Selecting from crystals that contain hafnium by refractive index

Sought among 12 crystals that contain hafnium: a refractive index of 2.28, within 0.03. Candidates are calculated one at a time with PBEsol in VASP. From previous calculations, the candidates have the following minimum direct gaps:

| candidate | structure | minimum direct gap (eV) |
|---|---|---|
| HfSnO4 | P2_12_12 | 3.05 |
| BaHf2SnO6 | P4/mmm | 3.14 |
| Mg4HfSiO8 | F-43m | 4.31 |
| Hf2AgN3 | R-3m | 1.92 |
| ZrHfO4 | R-3m | 3.62 |
| Hf2SN2 | Immm | 2.00 |
| HfTi3O8 | Amm2 | 3.00 |
| Y2HfTiO7 | Cm | 4.33 |
| ZrHfO4 | P-4m2 | 4.32 |
| HfSnO3 | R3m | 2.62 |
| HfSnO4 | I4_1/amd | 2.49 |
| Zr2HfTiO8 | P-1 | 2.49 |

In earlier results for crystals that contain hafnium, minimum direct gaps and refractive indices mostly move in opposite directions: a larger minimum direct gap usually means a lower refractive index. This guides the choice. Hf2AgN3 first. Its refractive index comes out as 3.12. The value is above the target, so the next candidate has a larger minimum direct gap. This is Mg4HfSiO8 (4.31 eV), which gives 1.83. Linear estimate: minimum direct gap of about 3.48 eV. Closest remaining candidate ZrHfO4 (R-3m) (3.62 eV) gives 2.36. The results and the search rule point to a minimum direct gap between 3.62 eV and 4.31 eV. No untried candidate falls inside that range, so the search stops here. The closest was ZrHfO4 (R-3m), at 2.36.